One candidate at a time, HSE06 calculations in VASP give the band gap of 9 crystals of space group C222_1, until one reaches 5.536 eV within 0.200 eV. A prior relaxation with PBE provided the crystal structures for these calculations.

For all candidates, the mean atomic mass is known beforehand:

| candidate | mean atomic mass (u) |
|---|---|
| SiO2 | 20.03 |
| BaTiO3 | 46.64 |
| Li2GaInO4 | 32.80 |
| SnSiO4 | 35.13 |
| Al3As2P | 43.63 |
| GeO2 | 34.88 |
| SiCO4 | 17.35 |
| Li2AlGaO4 | 21.82 |
| In3AsP2 | 80.22 |

Earlier results for crystals of space group C222_1 show that those with a higher mean atomic mass mostly have a smaller band gap. The search uses this to choose the next candidate.

For Al3As2P, the first candidate, the result is 2.167 eV. Too low. The next candidate, SiCO4, has a lower mean atomic mass of 17.35 u and gives 8.375 eV. A straight line through the last two results puts the target at a mean atomic mass of about 29.37 u. Of the remaining candidates, Li2GaInO4 comes nearest, at 32.80 u, and gives 3.870 eV. Drawing a straight line through the last two results places the target near a mean atomic mass of 27.09 u. Next is Li2AlGaO4 (21.82 u), which gives 5.564 eV. With this value inside the tolerance, the crystal is the one sought, and the workflow finishes after four runs.